At what strain along [001] under uniaxial stress does the density of Co2MoB4 (Immm) come to 7.427 g/cm³? A result within 0.008 g/cm³ is accepted, and each run is made with PBE in VASP. The settings at which a calculation may be performed are restricted to -3, -2, -1 and 0 %.

A starting value of 7.402 g/cm³ is obtained at 0 %. It is known that stretching a crystal usually lowers its density. With the current value too low, the setting is therefore moved to −2 %, and 7.477 g/cm³ is obtained. A straight line through the last two runs reaches the target at about −0.7 %. The nearest available setting is −1 %, which gives 7.440 g/cm³. The target of 7.427 g/cm³ cannot be met with the available settings. It falls between the results for the adjacent settings −1 % and 0 %, neither of which is close enough. The setting −1 % is the nearest, with 7.440 g/cm³. By straight-line interpolation, the target would be reached at about −0.7 %.

All runs described above are listed below in the order in which they were carried out.

```
strain (%),density (g/cm³)
0,7.402
-2,7.477
-1,7.440
```